To find which of 13 point defects in crystals that contain sulfur reached a change in volume per atom of -5.18 %, within 0.30 %, candidates were calculated singly with PBE+D3(BJ) in VASP 6.6.1.

The distance to the site's neighbours of the candidates had been calculated before, and the values appear in the table below.

| candidate | crystal structure | defect | mean distance to neighbours (Å) |
|---|---|---|---|
| Al2SeS | P-6m2 | Br-doped, cell of 32 atoms | 2.635 |
| Sn2TeS3 | P3m1 | I-doped, cell of 24 atoms | 3.119 |
| VMoSeS3 | P3m1 | Bi-doped, cell of 24 atoms | 2.632 |
| BiSBr | Pnma | Se-doped, cell of 24 atoms | 2.803 |
| VW3S8 | P-6m2 | 11.1% Bi | 2.687 |
| Ga4In4Se7S | P3m1 | 25% Zn | 2.412 |
| Hf2SeS3 | P3m1 | Sc-doped, −1.5% biaxial strain in the (0001) plane, cell of 24 atoms | 2.547 |
| WS2 | P6_3/mmc | P-doped, +2% biaxial strain in the (0001) plane, cell of 24 atoms | 2.426 |
| Sn5Se9S | P3m1 | Sb-doped, cell of 45 atoms | 2.953 |
| TaTeS | P-6m2 | 25% N | 2.091 |
| NbW3S8 | P-6m2 | Se-doped, cell of 36 atoms | 2.537 |
| TiSnSe2S2 | P3m1 | In-doped, cell of 24 atoms | 2.594 |
| Nb2Mo2Se7S | P3m1 | 16.7% Sb | 2.719 |

Earlier results for point defects in crystals that contain sulfur showed that those with a larger distance to the site's neighbours mostly had a larger change in volume per atom, and this guided the choice.

1. The search began with Se-doped NbW3S8, which gave 0.62 %.
2. That was too high, so the next candidate had a smaller distance to the site's neighbours: TaTeS with 25% N, with 2.091 Å. It gave -5.33 %.

This crystal met the target, and the search ended there.